## Pressure needed for a target lattice parameter c in Pb2SeS (R-3m)

Target: a lattice parameter c of 21.1553 Å for Pb2SeS (R-3m), within 0.0300 Å. Setting varied: pressure. Method: PBE in CP2K. Values are available at 0, 1.5, 3 and 4.5 GPa. Other settings have no entries.

We start at 3 GPa. This gives 20.7767 Å. The last value was too low. It is known that pressure usually shortens the lattice parameters. The next run therefore uses 0 GPa, and the result is 21.1568 Å. This matches the target of 21.1553 Å within the tolerance. The search stops after two runs. An interpolation between the runs gives exactly 21.1553 Å at about 0.01 GPa.